# Tuning the volume per atom of Ga5InSbAs5 (P3m1) by biaxial strain in the (0001) plane

For Ga5InSbAs5 (P3m1) I looked for the biaxial strain in the (0001) plane that gives a volume per atom of 25.271 Å³, accepting a deviation of up to 0.060 Å³. The calculations were done with PBEsol in VASP. The settings open to me are -1, 0, +1 and +2 %. Nothing in between can be run.

A first calculation at -1 % yields 24.202 Å³. The value so far is too low. Since stretching a crystal usually gives it more volume, I moved to 0 %, which gave 24.571 Å³.

The straight line through the last two results meets the target at about +1.9 %. At +2 %, the closest setting, the result is 25.311 Å³. This value is acceptable, and I stopped the search.